Using MACE-MPA-0 in MACE, the volume per atom is calculated for candidates from 16 crystals of space group Cm in turn until one lies within 0.9 Å³ of 14.9 Å³. Known values of mean atomic mass for all candidates are listed here.

| candidate | mean atomic mass (u) |
|---|---|
| ZnGeSn2O4 | 55 |
| Al2GaN3 | 28 |
| Mg4ZnHg3Te6Se2 | 105 |
| Ta7WSi2C6 | 99 |
| Ge2BiSbTe4Se | 118 |
| Al5As4P | 47 |
| Sc3AlGaInN6 | 36 |
| V4GeSn3 | 79 |
| ScGaBN3 | 28 |
| HfTaC2 | 96 |
| ZnBe3TeSe2S | 51 |
| NiPd2Ir5Si8 | 91 |
| YSc2Ga3N6 | 39 |
| Al5CoAg | 43 |
| Si7C | 26 |
| LuAlO3 | 50 |

The choice is guided by earlier results for crystals of space group Cm: a larger volume per atom is mostly found where the mean atomic mass is higher.

Starting with Sc3AlGaInN6, the result is 10.9 Å³. The result is too low, so the next candidate has a higher mean atomic mass: ZnGeSn2O4, at 55 u. It gives 17.0 Å³. Fitting a straight line to the last two points gives a target mean atomic mass near 48 u. Al5As4P, with 47 u, is the nearest candidate left and gives 22.8 Å³. Contrary to the expected trend, Al5As4P moved the value away from the target. The mean atomic mass is therefore not the only factor, and the search goes on. Since the value is above the target, a crystal with a lower mean atomic mass is chosen next. This is YSc2Ga3N6 (39 u), which gives 11.8 Å³. Joining the two most recent results by a straight line indicates a mean atomic mass of about 41 u. Among those left, Al5CoAg (43 u) lies nearest and gives 15.2 Å³. This is within the tolerance. The search ends after five runs with this crystal.